At what share of Hf replaced by Nb does HfSi (Pnma) have a distance to the site's neighbours of 2.745 Å, to within 0.002 Å? I find out with calculations in the unnamed plane-wave code, using r2SCAN. The available settings are limited to 0, 6.25, 12.5 and 25 %. No other settings can be run.

The run at 25 % comes first and gives 2.701 Å. The first run used a setting at one end of the available range, and its result was too low. Only the settings on one side of it are left, so I run 6.25 % next. It gives 2.716 Å.

The last step went the right way but not far enough, so I go on to 0 %. It gives 2.746 Å. The result falls inside the tolerance, and I stop the search at this point. Interpolation between the runs puts exactly 2.745 Å at about 0.21 %.